### Crystals that contain mercury screened for a target maximum zone-centre phonon frequency without LO shift

This search covers 11 crystals that contain mercury. The goal is a maximum zone-centre phonon frequency without LO shift of 1194.7 cm⁻¹, within 20.0 cm⁻¹. Candidates are calculated one at a time with SevenNet-l3i5 in SevenNet.

For each candidate, the mean nearest-neighbour distance is already known from previous calculations. The table collects them.

```
candidate    structure  mean nearest-neighbour distance (Å)
MgHg3Se2S2         R3m                                 2.61
CdHg2Te2Se       I-4m2                                 2.81
AuHgSn8           C222                                 2.92
HgSnPb4Se6       P-3m1                                 3.03
Mg3CdHg2Te6         Pm                                 2.84
HgHF            P4/nmm                                 2.23
Mn2Ni4HgGe        R-3m                                 2.48
Co6HgSn           R-3m                                 2.55
RbHg2BO3F2         R32                                 1.92
Ba2CdHgO4       P4/mmm                                 2.26
GaHgO2            Cmmm                                 1.99
```

Among crystals that contain mercury, a larger mean nearest-neighbour distance mostly goes with a lower maximum zone-centre phonon frequency without LO shift. This is known from earlier results. It guides the choice of candidates.

The first calculation is for CdHg2Te2Se. It gives 144.0 cm⁻¹. Too low. We move to a smaller mean nearest-neighbour distance and choose GaHgO2 (1.99 Å). The result is 645.9 cm⁻¹. We are below the target. Next is RbHg2BO3F2, with a smaller mean nearest-neighbour distance of 1.92 Å. Its result is 1195.8 cm⁻¹. The value agrees with 1194.7 cm⁻¹ within the tolerance. So this crystal is the one we wanted.